## Search among crystals that contain phosphorus for a set effective electron mass

Search among 13 crystals that contain phosphorus for an effective electron mass of 0.58 mₑ, tolerance 0.02 mₑ. Method: r2SCAN in VASP 6.6.1, one candidate per run.

The candidates and their band gap, as found in earlier calculations, are as follows.

| candidate | band gap (eV) |
|---|---|
| In3SbP2 (I-4m2) | 0.297 |
| AgPO3 (R-3) | 1.617 |
| In4CdP4S (R3m) | 0.918 |
| Ag6SbPSe6 (R3) | 1.083 |
| Al4SbAs2P (Pmm2) | 1.003 |
| RbSn4P3O12 (F-43c) | 4.194 |
| Al2Ga4As5P (P1) | 1.499 |
| B5As4P (R3m) | 1.291 |
| AlIn3BP5 (Cm) | 0.676 |
| In3As2P (Imm2) | 0.370 |
| GaIn5As3P3 (Cm) | 0.603 |
| Al5B2P7 (R3m) | 1.434 |
| B8SbAsP6 (Amm2) | 1.220 |

The choice follows a trend seen in earlier results. For crystals that contain phosphorus, those with a larger band gap mostly have a larger effective electron mass. We start with In3As2P. Result: 0.03 mₑ. The value falls short. A crystal with a larger band gap should help. AgPO3, at 1.617 eV, gives 0.42 mₑ. Too low. Next is a crystal with a larger band gap: RbSn4P3O12, at 4.194 eV. It gives 1.19 mₑ. Search closed. Based on the results so far and the search rule, the target crystal should have a band gap between 1.617 eV and 4.194 eV. No untried candidate falls in that range. The closest result was that of AgPO3, at 0.42 mₑ.